Locating a target elastic constant C11 within crystals that contain germanium

SevenNet-l3i5+D3(BJ) calculations in SevenNet 0.13.0 are used to identify, among 15 crystals that contain germanium, a crystal whose elastic constant C11 equals 372 GPa within 10 GPa. One candidate is calculated at a time.

Earlier calculations provide the formation energy of every candidate, and these values are collected below.

```
candidate,structure,formation energy (eV/atom)
Zr2GeO6,P-3m1,-2.59
Zr2NiPtGe2,P-4m2,-0.88
MgGeO3,P4mm,-1.95
Zn4SiGeO8,I-4,-1.82
ZrHfGe2O8,I-4m2,-2.61
Ti2SiGeO8,I-4m2,-2.54
Zn2GeSnO6,R3,-1.58
NbRhGe,half-Heusler,-0.50
CeCuGeH,P-3m1,-0.59
Li2CdGeSe4,I-42m,-0.75
Cd2GeSnO6,R3,-1.46
Ti2NiPtGe2,P-4m2,-0.81
Ge2SeS3,P3m1,-0.31
Mg2GeSnO6,R3,-2.17
Cu2GeSnO6,R3,-1.14
```

The choice of candidates is guided by earlier results for crystals that contain germanium, in which those with a higher formation energy mostly show a lower elastic constant C11.

For Cu2GeSnO6, chosen as the starting candidate, the elastic constant C11 is found to be 289 GPa. As the result is too low, Zn4SiGeO8 is calculated next, its formation energy of -1.82 eV/atom being lower. It yields 151 GPa. For Zn4SiGeO8, the deviation from the target increases rather than decreases, which shows that the formation energy is not all that matters. The search proceeds. A lower formation energy is sought next because the value is too low, and ZrHfGe2O8, with a formation energy of -2.61 eV/atom, gives 363 GPa. The target of 372 GPa is thus met by this crystal, and no further candidates were examined.